For BP (zinc blende), the pressure is varied until the density equals 3.265 g/cm³ within 0.020 g/cm³. All runs use PBE in Quantum ESPRESSO 7.5. Runs can be performed at the following settings only: 0, 5, 10 and 20 GPa.

The search begins at 0 GPa, which gives 2.953 g/cm³.

So far the result is too low. It is known that pressure raises the density. The next setting was therefore 10 GPa, which gave 3.122 g/cm³.

The last two runs, joined by a straight line, point to about 18.5 GPa. At 20 GPa, the nearest available, 3.270 g/cm³ is obtained.

This is close enough to the target. The search was completed in three runs.